Screening crystals that contain magnesium for a wanted longitudinal speed of sound

Search over 11 crystals that contain magnesium for a longitudinal speed of sound of 3.587 km/s within 0.200 km/s. Method: PBEsol in Quantum ESPRESSO, one candidate per run.

Candidates with their known mean atomic mass:

| candidate | structure | mean atomic mass (u) |
|---|---|---|
| Mg2SiGeO6 | R3 | 24.5 |
| Y3MgTl2 | P-3m1 | 116.6 |
| MgPb3S4 | R-3m | 96.8 |
| Mg3CdO4 | P-43m | 31.2 |
| MgCd2F6 | P-3m1 | 40.3 |
| CaMgGe | half-Heusler | 45.7 |
| MgZnSi2As4 | I-4 | 55.7 |
| Ba2MgWSe6 | Fm-3m | 95.7 |
| MgCu2SiS4 | I-42m | 38.5 |
| Ca2MgC3N6 | C2/m | 18.7 |
| MgBe7C4 | P-43m | 11.3 |

For crystals that contain magnesium, earlier results link a higher mean atomic mass mostly to a lower longitudinal speed of sound. The next candidate is picked accordingly.

1. The first run, for Ca2MgC3N6, gives 6.872 km/s.
2. Above the target, so a higher mean atomic mass is needed: CaMgGe, at 45.7 u, gives 5.318 km/s.
3. Too high. Next is MgZnSi2As4, whose mean atomic mass is higher (55.7 u). Result: 5.253 km/s.
4. Too high, hence Ba2MgWSe6, with mean atomic mass 95.7 u, which is higher. It gives 3.579 km/s.

This is the crystal sought. The search took four runs.